One at a time, candidates from 10 crystals of space group I4mm are calculated with PBE in SIESTA, until one shows a density of states at the Fermi level of 0.49 states/eV per atom within 0.03 states/eV per atom.

Earlier calculations give the mean nearest-neighbour distance of each candidate, as listed below.

```
candidate  mean nearest-neighbour distance (Å)
FeCoNi                                  2.4844
TiCoRuSi6                               2.4247
TaSiGe                                  2.7361
VWO5                                    1.8290
CoPtRuSi6                               2.3932
La3ScIn4                                3.2290
LiLa3In4                                3.2027
CoIrRuSi6                               2.3944
WSnS5                                   2.3417
CoPdRuSi6                               2.3946
```

In earlier results for crystals of space group I4mm, mean nearest-neighbour distance and density of states at the Fermi level have mostly risen together, a larger mean nearest-neighbour distance going with a higher density of states at the Fermi level. This helps decide which candidate to try. The first candidate is La3ScIn4, with a density of states at the Fermi level of 1.03 states/eV per atom. Too high, so FeCoNi is tried next, with a smaller mean nearest-neighbour distance of 2.4844 Å. Its result is 1.20 states/eV per atom. With FeCoNi, the value moved the wrong way despite the rule of thumb, showing that the mean nearest-neighbour distance alone does not decide the outcome. The search continues from here. Since the value is too high, the search turns to a smaller mean nearest-neighbour distance, choosing VWO5 (1.8290 Å). It gives 0.32 states/eV per atom. Too low, so CoPtRuSi6 is tried next, with a larger mean nearest-neighbour distance of 2.3932 Å. Its result is 0.40 states/eV per atom. Since the value is too low, the search turns to a larger mean nearest-neighbour distance, choosing TiCoRuSi6 (2.4247 Å). It gives 0.48 states/eV per atom. With this result the target is met, and the search among the crystals is complete.